The goal is a band gap of 0.84 eV for Mg2Ge (antifluorite), within 0.02 eV. We look for the thickness of a film with (111) faces that gives it. The runs use HSE06+D3(BJ) in VASP. The geometries were fixed in advance. They had been relaxed with PBEsol. Nothing between the listed points is computed. The available settings are 7.3, 11, 14.7 and 18.4 Å.

Start with 11 Å. The value comes out at 0.95 eV.

We are above the target. To learn which way to move, we run at 18.4 Å. The result is 0.77 eV.

Now the target is caught between 11 Å and 18.4 Å. We run at 14.7 Å. The result is 0.85 eV.

That is close enough to the target. The search took three runs.